Biaxial strain in the (100) plane needed for a given volume per atom in Ga3InAs4 (Cm)

Target: a volume per atom of 25.644 Å³ ± 0.050 Å³ for Ga3InAs4 (Cm). Setting varied: biaxial strain in the (100) plane. Method: PBE, run in GPAW. Only the settings -0.8, 0, +0.8 and +1.6 % are available for runs.

Starting at 0 %, the result is 25.316 Å³.

The result so far is too low. As stretching a crystal usually gives it more volume, the search moves to +0.8 %, which yields 25.638 Å³. This matches the target of 25.644 Å³ within the tolerance, so the search ends after two runs.